Selection among crystals that contain gallium by longitudinal speed of sound

The target is a longitudinal speed of sound of 4.32 km/s, within 0.10 km/s. The candidates are 13 crystals that contain gallium. One candidate at a time is calculated with PBE in VASP 6.6.1.

The table below lists one value per candidate. That value is the volume per atom, taken from earlier calculations.

```
candidate     structure  volume per atom (Å³)
ScGaIn2O6         P-6m2                12.635
Ga2Co            P4/mmm                14.519
Ga7As2P5            R3m                21.630
GaCuSi     half-Heusler                16.360
Cs2GaTlF6         Fm-3m                20.337
GaAlSb2            P3m1                30.116
GaAlN2           Pmn2_1                11.192
GaAs               Pa-3                21.907
GaCd2Ni3         P4/mmm                14.369
Al2GaInN4         P-4m2                12.130
GaAlSb2           P-4m2                30.133
Ga2TlP3           I-4m2                23.147
Al2GaAs2N          P3m1                18.884
```

For crystals that contain gallium, the volume per atom and the longitudinal speed of sound tend to move in opposite directions. A larger volume per atom usually means a lower longitudinal speed of sound. The search uses this pattern.

First, Ga2Co is calculated. It gives 5.00 km/s.

The value is too high. The search moves to a larger volume per atom. For GaCuSi, with 16.360 Å³, the result is 4.36 km/s.

With this result the search is complete after two runs. This crystal is the answer.